**Reaching a target density in SiO2 (C222_1) by varying the biaxial strain in the (001) plane**

The task is to find the biaxial strain in the (001) plane that brings the density of SiO2 (C222_1) to 2.08 g/cm³, within 0.01 g/cm³. Each run is a PBE calculation in the unnamed plane-wave code. Runs are available only at -2, -1, 0, +1 and +2 %.

The first run, at +2 %, gives 2.03 g/cm³. At this point the value is too low. A known fact helps here: stretching a crystal usually lowers its density. It points the search toward 0 %. The value for 0 % is 2.12 g/cm³. The last two runs define a straight line. That line hits the target at roughly +0.9 %. The run at +1 %, the nearest setting, gives 2.08 g/cm³. That result is close enough to the target of 2.08 g/cm³. The search stops here.